The task is to find the biaxial strain in the (001) plane at which Ag3Sb (Pmm2) has a density of 9.812 g/cm³, to within 0.005 g/cm³. Calculations with PBEsol, performed in VASP, provide the answer. The setup permits calculations at -0.5, 0, +0.5 and +1 %, and no other values can be chosen.

Starting at +1 %, the value comes out as 9.742 g/cm³.

It is known that stretching a crystal usually lowers its density. With the present value too low, the search therefore continues with 0 %, and the result is 9.814 g/cm³.

This agrees with the target of 9.812 g/cm³ within the tolerance, which concludes the search after two runs.